### Tuning the volume per atom of Ni4AgAuSn2 (P4/mmm) by biaxial strain in the (001) plane

Goal: find the biaxial strain in the (001) plane that brings the volume per atom of Ni4AgAuSn2 (P4/mmm) to 14.729 Å³, give or take 0.005 Å³. Method: MACE-MPA-0, code: MACE 0.3.16. Only -1.5, -0.75, 0, +0.75 and +1.5 % are available as settings for a run.

The first run, at 0 %, gives 14.751 Å³.

The value so far is too high. Since stretching a crystal usually gives it more volume, the next setting to try is −1.5 %, which gives 14.709 Å³.

A straight line through the last two runs reaches the target at about −0.79 %. The nearest setting we can use is −0.75 %, and it gives 14.729 Å³.

That is close enough to 14.729 Å³ to count, so the search ends after three runs.

To keep the record complete, every run described above appears in the table below, earliest first.

```
strain (%)  volume per atom (Å³)
0                         14.751
−1.5                      14.709
−0.75                     14.729
```